At which biaxial strain in the (111) plane does the volume per atom of ZrCu (CsCl type) come to 17.14 Å³, within 0.03 Å³? To answer this, PBEsol calculations are run in VASP 6.6.1 at several settings. The set of settings for which runs can be carried out is fixed to -1, 0, +1 and +2 %.

A first run is made at +1 %. It gives 16.97 Å³.
So far the value is too low. It is known that stretching a crystal usually gives it more volume, and this points to +2 % as the next setting. The run there returns 17.15 Å³.
This value matches 17.14 Å³ within the tolerance, which ends the search.
An interpolation between the runs puts the point of exactly 17.14 Å³ at about +1.94 %.